# Crystals that contain molybdenum: looking for a given Young's modulus

We are looking for a crystal among 16 crystals that contain molybdenum whose Young's modulus is 205 GPa, give or take 7 GPa. Each candidate is calculated separately with SevenNet-l3i5 in SevenNet 0.13.0.

From earlier calculations we already know the mean nearest-neighbour distance of every candidate. The values are collected here:

```
candidate	structure	mean nearest-neighbour distance (Å)
Ti3MoSi4	Pm	2.482
TiMoSi2	Pmn2_1	2.510
TiCo2Mo2Si3	Cmcm	2.352
MnCoMo2Ge2	P3m1	2.492
ZrMo3CN3	P3m1	2.195
W2MoSi6	C222	2.562
MnCo2MoP2	Pmn2_1	2.269
NiPt4WMoSi5	Pm	2.432
CrW3MoN5	P3m1	2.142
W2Mo5	C2/m	2.727
TiNbCo8Mo2	P3m1	2.457
TaCo4Mo	F-43m	2.489
LaMoSb3	Pbcm	2.949
VMoN2	Pmm2	2.107
AlFe2Mo	Heusler	2.535
TiTaMoSi6	P2	2.543
```

The choice is guided by what earlier results show for crystals that contain molybdenum: where the mean nearest-neighbour distance is larger, the Young's modulus is mostly lower.

The first candidate is MnCo2MoP2, and its Young's modulus comes out as 159 GPa. That is too low, so we move to a crystal with a smaller mean nearest-neighbour distance: CrW3MoN5, at 2.142 Å. It gives 208 GPa. Its value is close enough to 205 GPa, which makes it the crystal we wanted. The search took two runs.